Calculations with PBE in VASP 6.6.1 are used to find the strain along [100] under uniaxial stress at which the volume per atom of LiLaPbP2 (Pmmm) matches 22.40 Å³, with a tolerance of 0.02 Å³. Runs were possible at -0.75, 0, +0.75 and +1.5 % only, and the discussion below is confined to these settings.

As a starting point, the calculation at 0 % gives 22.18 Å³. At +1.5 %, the calculation gives 22.40 Å³. This setting was selected because the preceding value was too low and because stretching a crystal usually gives it more volume. This is sufficiently close to the target value of 22.40 Å³, and the search ends here.